The question is which of 9 crystals that contain phosphorus has a bulk modulus of 72.31 GPa, within 3.00 GPa. I calculate the bulk modulus with PET-OMAD-S in UPET, one candidate at a time.

From earlier calculations I already have the volume per atom of every candidate. They are listed here.

```
candidate	structure	volume per atom (Å³)
Ca2PBr	R-3m	26.121
Al4As3P	Cc	22.244
Al2GaPN2	P3m1	13.599
Ta2PC	P6_3/mmc	13.254
Ga2BP3	P3m1	17.075
Al3GaSb3P	Pm	26.505
Al2AsP	Cc	21.620
AlGaIn4As2P4	Cm	24.457
Ga5AsP4	Cm	20.587
```

Earlier results for crystals that contain phosphorus show that those with a larger volume per atom mostly have a lower bulk modulus. This relation guides the choice among the candidates.

The first calculation, for Al2GaPN2, gives a bulk modulus of 131.64 GPa. The value lies above the target, which points to a larger volume per atom. The next candidate is Ga2BP3, with 17.075 Å³, and it yields 97.52 GPa. From the last two runs, a straight line reaches the target at a volume per atom of about 19.643 Å³. I took Ga5AsP4 (20.587 Å³), the nearest one left, and got 75.03 GPa. That is within tolerance of the target, so this is the crystal the search was for.